Goal: a density of 4.23 g/cm³ (within 0.01 g/cm³) for Ti5Al2C3 (R-3m), reached by changing the strain along [11-20] under uniaxial stress. Calculations were done with HISS in the unnamed code. Only the settings -1, 0, +1 and +2 % were available for the runs.

The search began at +2 %. The result was 4.20 g/cm³. Because stretching a crystal usually lowers its density and the last result was too low, the next setting followed directly: +1 %. Its run gave 4.23 g/cm³. This was close enough to 4.23 g/cm³, which ended the search after two runs.